Here, 8 crystals of space group P6_3/mmc that contain carbon are candidates, and the task is to find one whose formation energy is 0.9077 eV/atom, within 0.0900 eV/atom. Formation energy is calculated for each in turn with r2SCAN in the unnamed plane-wave code.

For the candidates, earlier calculations provide the volume per atom listed here.

```json
[
  {"candidate": "ScGa3C3", "volume per atom (Å³)": 12.070},
  {"candidate": "NaLiCO3", "volume per atom (Å³)": 11.774},
  {"candidate": "ScTl3C3", "volume per atom (Å³)": 17.055},
  {"candidate": "Na2CO3", "volume per atom (Å³)": 12.039},
  {"candidate": "ScAl3C3", "volume per atom (Å³)": 11.580},
  {"candidate": "LuIn3C3", "volume per atom (Å³)": 15.968},
  {"candidate": "ScIn3C3", "volume per atom (Å³)": 15.464},
  {"candidate": "Li2CO3", "volume per atom (Å³)": 9.440}
]
```

Guiding the choice here is a trend from earlier results for crystals of space group P6_3/mmc that contain carbon, in which a larger volume per atom mostly comes with a higher formation energy.

The first candidate is NaLiCO3, with a formation energy of -1.8017 eV/atom. Too low. Next comes ScTl3C3, whose volume per atom is larger at 17.055 Å³, and it gives 0.9693 eV/atom. That value lies within the tolerance, and the search among crystals ends here after two runs.